Screening crystals that contain lead for a wanted minimum direct gap

Task: find which of 10 crystals that contain lead has a minimum direct gap of 0.769 eV within 0.100 eV, calculating the minimum direct gap with PBEsol in GPAW for one candidate at a time. The geometries come from an earlier relaxation with PBE. Each candidate's mean atomic mass is known beforehand and given below.

\begin{tabular}{lrr}
\hline
candidate & structure & mean atomic mass (u) \\
\hline
Pb4Te2SeS & Pmm2 & 149.38 \\
MgPb2F6 & P-3m1 & 61.41 \\
GePb2SeS2 & P3m1 & 105.02 \\
FePb2H6 & Fm-3m & 52.92 \\
Zn2Pb4Te5Se & Pm & 139.71 \\
HfPbO3 & I4/m & 86.74 \\
CdPb3Te3S & Pmm2 & 143.61 \\
SrAl4PbTe8 & P422 & 101.68 \\
SrTi2PbO6 & Amm2 & 48.65 \\
SrSi2PbO6 & P4/mmm & 44.70 \\
\hline
\end{tabular}

In earlier results for crystals that contain lead, mean atomic masses and minimum direct gaps mostly move in opposite directions, a higher mean atomic mass going with a smaller minimum direct gap. This guides the choice. The first candidate is SrAl4PbTe8, with a minimum direct gap of 1.628 eV. Above the target, so a higher mean atomic mass is needed: Zn2Pb4Te5Se, at 139.71 u, gives 0.865 eV. So this crystal is the one sought.